Among 14 films that contain tantalum, the task is to find one with an electron affinity of 4.2 eV, within 0.1 eV. Candidates were run with PBEsol in VASP 6.6.1, one by one. The table lists the band gap of the candidates, as obtained in earlier calculations.

| candidate | crystal structure | film | band gap (eV) |
|---|---|---|---|
| TaNbAg2O6(11-20) | R-3 | 10.9 Å | 1.74 |
| TaAlO4(001) | P2/c | 9.8 Å | 2.96 |
| NaTaO3(11-20) | R3c | 11.0 Å | 3.00 |
| LaTaSi2O8(100) | I-4m2 | 10.3 Å | 3.03 |
| TaFeO4(001) | P2_1/c | 5.1 Å | 0.21 |
| TaVO5(010) | P2_1/m | 9.3 Å | 1.09 |
| Ta2VN5(001) | – | 10 Å, V at the surface | 0.93 |
| Ta2CoO6(001) | P4_2/mnm | 4.5 Å | 0.44 |
| TaGaO4(110) | I4_1/amd | 9.1 Å | 3.37 |
| TaInSe2S2(001) | P2_1/c | 12.7 Å | 0.25 |
| YTaO4(010) | P2/c | 16.3 Å | 4.07 |
| Ba2YTaO6(110) | Fm-3m | 8.9 Å | 2.27 |
| Li2TaNbO6(010) | Amm2 | 9.8 Å | 3.08 |
| ScTaO4(010) | P-1 | 10.2 Å | 2.54 |

Earlier data on films that contain tantalum point the way here. Those with a larger band gap mostly show a smaller electron affinity.

First in line is Li2TaNbO6(010). Its electron affinity is 4.5 eV. Since the value is too high, the next candidate should have a larger band gap. That is TaGaO4(110), at 3.37 eV, and it yields 4.3 eV. The search is finished: this is the crystal that was sought, found after two runs.